The biaxial strain in the (001) plane required for the strain normal to the plane of CdF2 (rutile) to reach 2.489 %, within a tolerance of 0.200 %, is located by a series of PBEsol runs in VASP 6.6.1. Calculations were restricted to -2.4, -1.2, +1.2 and +2.4 %.

The search is started at +1.2 %, where −1.171 % is obtained. The value obtained so far was too low. Since a crystal that is stretched in a plane usually gets thinner across it, the search was moved to −2.4 %, where 2.472 % was obtained. The target of 2.489 % is thus met within the tolerance, and no further runs were required.